Al2WMo (C2/m): finding the biaxial strain in the (001) plane that gives the wanted strain normal to the plane

For Al2WMo (C2/m), which biaxial strain in the (001) plane gives a strain normal to the plane of 0.5 %? A result within 0.1 % counts. We find out with PET-MAD-S 1.6 in UPET. Pick from -2, -1, +1 and +2 %. Those are the only settings we can run.

Our first setting is -2 %. It gives 1.2 %. The last value was too high. Since a crystal that is stretched in a plane usually gets thinner across it, the right move is toward +1 %. The result there is -0.5 %. Using a straight line through the last two runs, we expect the target near -0.8 %. The closest setting is -1 %, and it gives 0.5 %. At -1 %, the value is 0.5 %. That meets the target of 0.5 %. It took three runs.